The question is which of 12 crystals of three elements has a transverse speed of sound of 2.1 km/s, within 0.1 km/s. The transverse speed of sound is calculated for one candidate at a time with PET-OMat-S in UPET 0.3.1. The volume per atom of each candidate is known from earlier calculations and is listed below.

| candidate | structure | volume per atom (Å³) |
|---|---|---|
| Sc3MnS4 | Pm-3m | 17.612 |
| GaIn4P5 | R3m | 25.334 |
| ZrTa3C4 | C2/m | 11.611 |
| HfTiAg | I4mm | 19.082 |
| Na6MnO4 | P6_3mc | 14.182 |
| CrAlFe2 | Heusler | 11.331 |
| In3Au12Sb | Fmm2 | 19.150 |
| ThRu3Si2 | P6/mmm | 16.567 |
| CdNiTe2 | Cm | 28.840 |
| HgCdTe2 | P3m1 | 36.688 |
| Fe2TeSe3 | Pm | 17.756 |
| Ni3Au5Sn8 | P-3m1 | 21.033 |

For crystals of three elements, earlier results suggest that a larger volume per atom mostly goes with a lower transverse speed of sound, and the choice of candidates follows this.

1. The calculation for HgCdTe2, the first candidate, gives 1.4 km/s.
2. The result is below the target. I turn to a crystal with a smaller volume per atom, CdNiTe2 (28.840 Å³), which gives 1.1 km/s.
3. Against the tendency, CdNiTe2 moved the value away from the target. Volume per atom is clearly not all that counts. I continue. Since the value is too low, a smaller volume per atom is needed. In3Au12Sb has 19.150 Å³ and gives 0.9 km/s.
4. The result for In3Au12Sb moved away from the target, against the rule of thumb, so volume per atom is not all that matters. The search continues. Since the value is too low, a smaller volume per atom is needed. CrAlFe2 has 11.331 Å³ and gives 3.9 km/s.
5. A linear estimate from the last two results gives a volume per atom of about 16.022 Å³. The closest remaining candidate is ThRu3Si2 (16.567 Å³). Its result is 3.2 km/s.
6. Too high, so I pick HfTiAg, whose volume per atom is larger at 19.082 Å³. Its result is 2.1 km/s.

The search is complete after six runs, since this crystal is the one that was looked for.